### Screening crystals of space group I4/mmm by their formation energy

In this example we ask which of 11 crystals of space group I4/mmm has a formation energy of -2.68 eV/atom, within 0.05 eV/atom. The formation energy is calculated for one candidate at a time, using SevenNet-l3i5+D3(BJ) in SevenNet. For each candidate, the mean nearest-neighbour distance is known from earlier calculations and is shown below.

| candidate | mean nearest-neighbour distance (Å) |
|---|---|
| Cs2SnI4Br2 | 3.0640 |
| Cd3Br4F2 | 2.4362 |
| Cs2SnI4Cl2 | 2.9971 |
| Zr2N2O | 2.0537 |
| Na2La2Sn3O10 | 2.0981 |
| Ta2O5 | 1.9172 |
| Ag5Cl4F | 2.5491 |
| Na2La2Zr3O10 | 2.1215 |
| Nb2O5 | 1.9291 |
| Sr4P2O | 2.6789 |
| Li2MgNb2O7 | 2.0315 |

Among crystals of space group I4/mmm, a larger mean nearest-neighbour distance has mostly gone together with a higher formation energy in earlier results. This helps us decide which candidate to try next. We begin with Nb2O5. Its formation energy comes out as -2.34 eV/atom. The result exceeds the target. Following the rule of thumb, we move to a smaller mean nearest-neighbour distance and calculate Ta2O5, whose mean nearest-neighbour distance is 1.9172 Å. The result is -2.65 eV/atom. This crystal therefore meets the target of -2.68 eV/atom, and the search is complete. It took two runs.